### Ba3SnO (Pm-3m): finding the right strain along [001] under uniaxial stress for a target volume per atom

At which strain along [001] under uniaxial stress does the volume per atom of Ba3SnO (Pm-3m) come to 32.4 Å³, give or take 0.1 Å³? We answer this with r2SCAN runs in VASP. The available settings are limited to -3, -1.5, 0, +1.5 and +3 %, and the answer must be sought among these.

First run at 0 %: 32.6 Å³. The value so far is too high. Since stretching a crystal usually gives it more volume, the next run uses -3 %, which gives 32.1 Å³. A straight line through the last two runs hits the target at about -1.2 %. The nearest available setting is -1.5 %, which gives 32.4 Å³. This falls within the tolerance of the target, and the search ends after three runs.